**The biaxial strain in the (001) plane at which Zr3HfTi2N6 (Cm) reaches a target strain normal to the plane**

The aim is to find the biaxial strain in the (001) plane at which the strain normal to the plane of Zr3HfTi2N6 (Cm) reaches 0.680 %, to within 0.070 %. This is determined from calculations with PET-OMat-S in UPET. Runs can be carried out at -1, -0.5, +0.5 and +1 %, and nowhere in between.

At −0.5 %, the first calculation gives 0.359 %. At this stage the result is too low. It is known that a crystal that is stretched in a plane usually gets thinner across it, so the search moved to −1 %, which gave 0.716 %. The result is within the tolerance, and no further runs are needed.